It was to be determined at which biaxial strain in the (010) plane the band gap of Si2GeSnO8 (Imm2) comes to 2.20 eV within 0.06 eV. Calculations were performed with VASP 6.6.1 at the LDA level. The calculations were based on structures relaxed in advance with PBEsol. No runs can be carried out except at -2, -1, 0, +1 and +2 %.

The starting point was 0 %, for which 2.61 eV was found. With the value above the target and only one run available, a second point was required. At −1 %, 2.90 eV was obtained. The last two results, joined by a straight line, place the target at about +1.4 %. At +1 %, the nearest setting available, 2.32 eV was obtained. Although the change was in the right direction, it was insufficient. A run at +2 %, further on, yielded 2.03 eV. Between +1 % and +2 %, which are neighbours among the available settings, the target of 2.20 eV is passed, but neither of their results falls within the tolerance. The result closest to the target is that of +1 %, with 2.32 eV. By a straight line between the two results, the target would be reached at about +1.4 %.

In the table below, each run described above is given in the order of execution.

| strain (%) | band gap (eV) |
|---|---|
| 0 | 2.61 |
| −1 | 2.90 |
| 1 | 2.32 |
| 2 | 2.03 |